The question is which pressure gives In2TeS (Ima2) a mean nearest-neighbour distance of 2.797 Å, to within 0.002 Å. I answered it with r2SCAN calculations in GPAW. Runs are only available at 0, 1, 2, 3 and 4 GPa.

Starting at 0 GPa: 2.807 Å.

Pressure usually brings the atoms closer together. With the current value too high, that points to 1 GPa, and the run there gives 2.797 Å.

This is within the tolerance, and the search is done.